Screening of crystals of space group P2/m for a target formation energy

To identify a crystal with a formation energy of -1.30 eV/atom (tolerance 0.05 eV/atom) among 10 crystals of space group P2/m, SevenNet-l3i5 calculations were run in SevenNet for one candidate at a time.

Earlier calculations had given the mean nearest-neighbour distance of every candidate. These values are collected in the following table.

```
candidate   mean nearest-neighbour distance (Å)
AlAgSb4O12                                 2.02
MnCoSb4                                    2.58
SiGe3O8                                    1.85
MnCoB8                                     1.78
HfNbMo2                                    2.76
Bi4S3O3                                    2.53
Al7Ni5Pt2                                  2.50
AlAuSb4O12                                 2.03
HfTiCr2N4                                  2.09
AlCuSb4O12                                 2.02
```

Candidates were selected using the trend found earlier for crystals of space group P2/m: a larger mean nearest-neighbour distance mostly came with a higher formation energy.

The initial candidate, AlCuSb4O12, gave a formation energy of -1.39 eV/atom. Since the value fell short of the target, the next candidate had a larger mean nearest-neighbour distance. This was HfTiCr2N4 (2.09 Å), which gave -1.02 eV/atom. Fitting a straight line to the last two points gave a mean nearest-neighbour distance of roughly 2.04 Å for the target. The candidate nearest to this, AlAuSb4O12 (2.03 Å), gave -1.28 eV/atom. This matched the target of -1.30 eV/atom within the tolerance, so this crystal was the one being looked for.